**The effective electron mass of crystals that contain tin: a search for a target value**

Our question: which of 10 crystals that contain tin has an effective electron mass of 0.558 mₑ, within 0.010 mₑ? We calculate the effective electron mass for one candidate at a time, with LDA in SIESTA. Before these calculations, each structure was relaxed with rVV10. The table below lists the band gap for each candidate. These values come from earlier calculations.

| candidate | structure | band gap (eV) |
|---|---|---|
| SrSnBr4 | P4/nmm | 2.282 |
| NbSn2BiO6 | Pmm2 | 1.503 |
| Sn2SeS | Amm2 | 0.402 |
| BaSnBr4 | P4/nmm | 2.370 |
| SnO | Cmce | 1.274 |
| GeSnBr4 | P4/nmm | 1.306 |
| SnPbBr4 | P4/nmm | 0.997 |
| GeSnSb4S8 | R-3m | 0.357 |
| CdSn5O6 | Pm | 0.870 |
| CdSn5S6 | Pm | 0.545 |

For crystals that contain tin, past results show a trend. When the band gap is larger, the effective electron mass is mostly larger as well. We let this guide the search.

We begin with CdSn5O6. Its calculated effective electron mass is 0.517 mₑ.

Since the value is too low, a crystal with a larger band gap is chosen next. This is SnPbBr4, with 0.997 eV, and it gives 0.336 mₑ.

The result for SnPbBr4 moved away from the target. This goes against the rule of thumb. So the band gap is not all that counts. We carry on. To bring the value up, the next candidate has a larger band gap: SrSnBr4 (2.282 eV). The result is 0.532 mₑ.

With the result below the target, the search moved to BaSnBr4, whose band gap is larger at 2.370 eV, and obtained 0.552 mₑ.

This crystal meets the target, 0.558 mₑ, and we stop after four runs.